Target: a density of 5.09 g/cm³ for ZnSe (wurtzite), within 0.01 g/cm³. The setting to vary is the biaxial strain in the (0001) plane. All runs use Stillinger-Weber in LAMMPS. The search is limited to 0, +1, +2 and +3 %. Runs cannot be made at any other setting.

The first run is at 0 %. It gives 5.26 g/cm³. So far the result is too high. Since stretching a crystal usually lowers its density, the search moves to +2 %. That run gives 5.14 g/cm³. The last two runs define a straight line. It meets the target near +2.8 %. The run is made at +3 %, the nearest setting, and gives 5.09 g/cm³. The result meets the target of 5.09 g/cm³ within the tolerance. The search stops after three runs.

This table repeats each run described above. The rows keep the original order.

| strain (%) | density (g/cm³) |
|---|---|
| 0 | 5.26 |
| 2 | 5.14 |
| 3 | 5.09 |